This entry seeks the share of Sn replaced by Si at which Ti4PdPt3Sn4 (P-43m) has a formation energy of -0.876 eV/atom. A deviation of 0.005 eV/atom is accepted. The runs use rSCAN in VASP. Runs are available only at the following settings: 0, 25, 50, 75 and 100 %.

At 100 % the result is -0.948 eV/atom.

The opening run used the extreme setting at one end. Its value lay below the target. The remaining candidates all lie on one side of it. Of these, 75 % comes next. It yields -0.903 eV/atom.

The last two runs define a straight line. It meets the target at about 60 %. At 50 %, the nearest setting, the value is -0.876 eV/atom.

This value counts as a match for the target of -0.876 eV/atom. The search ends here.